**Picking a crystal from crystals of space group Immm by its density of states near the Fermi level**

Which of 11 crystals of space group Immm had a density of states near the Fermi level of 0.177 states/eV per atom, within 0.030 states/eV per atom? To find out, we calculated the density of states near the Fermi level of one candidate at a time, using LDA in FLEUR MaX-R8.1. The structures used here came from an earlier relaxation with r2SCAN.

The table below lists the mean atomic mass of each candidate, which was already known before the search.

| candidate | mean atomic mass (u) |
|---|---|
| Ca2CuO3 | 31.9 |
| HfTi2C3 | 51.7 |
| HfTi4N5 | 44.0 |
| ZrTi2C3 | 37.2 |
| VNi2 | 56.1 |
| NiRu2 | 86.9 |
| TaNb2N3 | 68.1 |
| TiTa2C3 | 74.3 |
| HfTa2C3 | 96.1 |
| TaNb2C3 | 67.1 |
| NiIr2 | 147.7 |

Our choice was guided by earlier results for crystals of space group Immm. In those, a higher mean atomic mass had mostly come with a higher density of states near the Fermi level.

Our first calculation was for HfTa2C3, which gave 0.283 states/eV per atom.

The last value was too high, so we looked for a lower mean atomic mass. With 74.3 u, TiTa2C3 fit, and it gave 0.312 states/eV per atom.

With TiTa2C3 the value went the wrong way, even though the rule of thumb said otherwise. The mean atomic mass was clearly not the only factor. We kept searching. We were above the target. Following the rule of thumb, we tried TaNb2C3, whose mean atomic mass of 67.1 u is lower. The result was 0.340 states/eV per atom.

Against the rule of thumb, TaNb2C3 took us further from the target. This showed that the mean atomic mass alone did not decide the result, and the search went on. We were above the target. Following the rule of thumb, we tried HfTi2C3, whose mean atomic mass of 51.7 u is lower. The result was 0.154 states/eV per atom.

This was the crystal we had been looking for, so the search stopped here.